The question was at which biaxial strain in the (0001) plane the density of ZnHgSe2 (R3m) reaches 6.64 g/cm³, within 0.02 g/cm³. We answered it with PET-OMat-S calculations in UPET 0.3.1. Runs were only possible at -2, -1, 0 and +1 %.

Starting at 0 %, we obtained 6.50 g/cm³. Because stretching a crystal usually lowers its density and the last result was too low, the next setting followed directly: -2 %. Its run gave 6.67 g/cm³.

The results at -2 % and 0 % bracketed the target. A run at -1 %, in between, gave 6.58 g/cm³. Neither -2 % nor -1 % gave a result within the tolerance, although 6.64 g/cm³ lay between their results and no setting exists between them. The nearer one was -2 %, at 6.67 g/cm³. Interpolating linearly gave roughly -1.7 % for the target.